## Controlling the band gap of CaTe (rock salt) by strain along [001] under uniaxial stress

At what strain along [001] under uniaxial stress does the band gap of CaTe (rock salt) reach 1.412 eV within 0.005 eV? Runs with WC in Quantum ESPRESSO 7.5 settle this. Calculations are available only at -2, -1, 0, +1 and +2 %, so the answer must be chosen from these settings.

The first run, at 0 %, gives 1.375 eV.

With the value below the target and no slope available from one run, a second run is made at -2 %, giving 1.323 eV.

A linear estimate places the target at about +1.4 %. At +1 %, the nearest available setting, the result is 1.395 eV.

The last two points, joined by a straight line, meet the target at roughly +1.7 %. The closest available setting is +2 %, with a result of 1.415 eV.

The result is within the tolerance, which ends the search after four runs.